Calculations with LDA, run in Quantum ESPRESSO, can tell us at which biaxial strain in its plane the band gap of HfPtSe2S2 (single layer) comes to 0.579 eV, within a tolerance of 0.007 eV. The crystal structures used here had been relaxed beforehand with a different method, r2SCAN. It helps to keep in mind that the calculations cover just 0, +0.8, +1.6 and +3.2 %, and nothing beyond these settings.

At +3.2 %, the starting point, the result is 0.685 eV.

The first run already used a setting at one end of the available range, and its result came out too high. That leaves only settings on one side to try, so the next run uses +0.8 %. It gives 0.578 eV.

That result lies within the tolerance, and the search ends here, after two runs.